# Finding a wanted transverse speed of sound among crystals that contain copper

Using SevenNet-l3i5 in SevenNet 0.13.0, the transverse speed of sound is calculated for candidates from a set of 10 crystals that contain copper, one after another, until one reaches 1.561 km/s within 0.050 km/s.

The table lists each candidate together with its mean atomic mass, which is already known.

| candidate | structure | mean atomic mass (u) |
|---|---|---|
| GaCuAgPt | Pmmm | 109 |
| Fe7Cu | Fm-3m | 57 |
| Al2Ni2Cu3Ag | Pmm2 | 59 |
| Al2Cu2Ag | R3m | 58 |
| CdCu2SiSe2S2 | Fmm2 | 61 |
| AlInCu2O4 | P2/m | 42 |
| AlGaCu2O4 | Imm2 | 36 |
| ZnCuSn2O4 | P4mm | 54 |
| Mn2AlInCd2Cu2 | P4mm | 75 |
| HfCu | CsCl type | 121 |

In earlier results for crystals that contain copper, those with a higher mean atomic mass mostly had a lower transverse speed of sound. The search relies on this trend when choosing candidates. The calculation for Al2Ni2Cu3Ag, the first candidate, gives 2.204 km/s. The result lies above the target, so the search turns to Mn2AlInCd2Cu2, whose mean atomic mass of 75 u is higher. Its calculated value is 1.817 km/s. This is too high, so the next candidate should have a higher mean atomic mass: GaCuAgPt, with 109 u. It gives 1.582 km/s. That result is within the tolerance, so this is the crystal that was sought.